This search goes through 12 crystals of space group Pmm2 to find a shear modulus of 94.49 GPa within 3.00 GPa. The calculations use PET-OMat-S in UPET, one candidate at a time.

Earlier calculations provide the volume per atom for every candidate. The following table collects these values.

```
candidate       volume per atom (Å³)
Ti2NbAl5                       16.14
TiMnZnPb                       17.88
Nb3AlNiMo3                     16.03
AlCu6Bi                        14.38
FeCoPd2                        13.62
Nb4Zn2Al6AgSi3                 15.76
Fe2Ni5Pt                       11.72
In2Co3Pd3Bi2                   18.70
TaWCN                          10.83
CuAuPdSn                       16.79
Ti2TaNi6Pt3                    13.23
LaZrHf2                        25.40
```

We rely on a trend found in earlier results for crystals of space group Pmm2. A larger volume per atom there mostly comes with a lower shear modulus. This trend informs which candidate to try.

The first candidate is Ti2TaNi6Pt3, with a shear modulus of 90.37 GPa.

Since the value is too low, Fe2Ni5Pt is taken next for its smaller volume per atom of 11.72 Å³. The result is 93.09 GPa.

This crystal is the one that was sought. Its value matches the target of 94.49 GPa within the tolerance.